Goal: find which of 9 crystals that contain mercury has an effective electron mass of 0.05 mₑ, within 0.01 mₑ. The effective electron mass is calculated for one candidate at a time with PBE+D3(BJ) in VASP. Structures were relaxed beforehand with PBEsol. Each candidate and its band gap, computed earlier:

```
candidate	structure	band gap (eV)
Cd3HgSe2S2	Pmm2	0.362
ZnHgSeSO8	Pm	1.859
ZnHgS2O8	Pm	2.269
Al3InHg2Te8	C2	0.906
AlIn3Hg2Te8	C2	0.706
MgCd2HgTe4	Cm	0.752
AlInHgTe4	I-4	1.037
ZnHgSe2O8	Pm	1.473
Zn3Hg2SeS4	R3m	0.551
```

Among crystals that contain mercury, a larger band gap has mostly gone with a larger effective electron mass in earlier results, so that guides which candidate to try. The search begins with Al3InHg2Te8, whose effective electron mass is 0.19 mₑ. That is too high, so the next candidate should have a smaller band gap: Cd3HgSe2S2, with 0.362 eV, which gives 0.05 mₑ. The search ends here, with this crystal as the answer.